Search over share of O replaced by Se for Cu2O (Pn-3m). Target volume per atom: 15.40 Å³ ± 0.50 Å³. Method r2SCAN, program unnamed. The grid of settings is fixed at 0, 25, 50, 75 and 100 %, so every run has to use one of these.

At 75 % the result is 20.43 Å³.

Above target. One run does not show which way to go, so 50 % is tried next: 17.26 Å³.

Straight-line estimate: 35 %. Next run at 25 %, the nearest available, returns 15.16 Å³.

That meets the target of 15.40 Å³ within tolerance. Search closed after three runs.